To find which of 10 crystals of the CsCl type that contain nickel has a volume per atom of 13.1 Å³ within 0.2 Å³, calculations with PBEsol in CP2K 2026.2 were carried out candidate by candidate. Each candidate's mean atomic mass, known beforehand, is shown below.

```
candidate  mean atomic mass (u)
ScNi                       51.8
GaNi                       64.2
NiSn                       88.7
NiPt                      126.9
TiNi                       53.3
ZnNi                       62.0
NiSi                       43.4
YNi                        73.8
NiGe                       65.7
AlNi                       42.8
```

In the search, use was made of the tendency, seen in earlier results for crystals of the CsCl type that contain nickel, of a higher mean atomic mass to go mostly with a larger volume per atom.

First, AlNi was calculated, yielding a volume per atom of 11.8 Å³. This result is too low, so a candidate with a higher mean atomic mass was taken next: TiNi, with a mean atomic mass of 53.3 u. It gave 13.1 Å³. This crystal was therefore identified as the one sought, after two runs.